This search targets a density of 4.319 g/cm³ (within 0.020 g/cm³) for Cs4SnS4 (P-43m), varying the share of S replaced by Te. All runs use PBEsol in VASP. Runs can be performed at 0, 25, 50, 75 and 100 %, but not at any intermediate setting.

We start at 50 %, which gives 4.170 g/cm³.

This is too low, and one run does not show which way to go, so we try 75 %, which gives 4.313 g/cm³.

The result falls within the tolerance, and no further runs are needed.